Crystals that contain calcium screened for a target Debye temperature

Which of 13 crystals that contain calcium has a Debye temperature of 139.0 K, within 10.0 K? The Debye temperature is calculated with SevenNet-l3i5 in SevenNet 0.13.0, one candidate at a time. The mean nearest-neighbour distance of each candidate, taken from earlier calculations, is listed below.

| candidate | structure | mean nearest-neighbour distance (Å) |
|---|---|---|
| Ca2LaRuO6 | R-3 | 2.11 |
| CaLiAlCu | F-43m | 2.87 |
| CaHf2SnO6 | P4/mmm | 2.22 |
| CaSnBi2O6 | R-3 | 2.18 |
| CaZrO3 | Imma | 2.16 |
| CaZn3O4 | Amm2 | 2.01 |
| Ba4CaO5 | I4/m | 2.60 |
| Sr5Ca3 | I4/mmm | 4.12 |
| SrCaZr2O6 | Pmm2 | 2.15 |
| Ca2TiTeO6 | C2/m | 2.08 |
| CaLiAlAu | F-43m | 2.91 |
| BaCa5 | C2/m | 3.97 |
| Sr2CaHf3O9 | P4/mmm | 2.23 |

Earlier results for crystals that contain calcium show that those with a larger mean nearest-neighbour distance mostly have a lower Debye temperature. This trend, which holds for crystals that contain calcium, was used to guide the choice.

1. Starting with SrCaZr2O6, a Debye temperature of 438.2 K is obtained.
2. Above target, hence a candidate with a larger mean nearest-neighbour distance: BaCa5 (mean nearest-neighbour distance 3.97 Å) gives 164.6 K.
3. The value exceeds the target. A larger mean nearest-neighbour distance is chosen, that of Sr5Ca3 (4.12 Å), giving 144.2 K.

This matches the target within the tolerance, and the search ends with this crystal.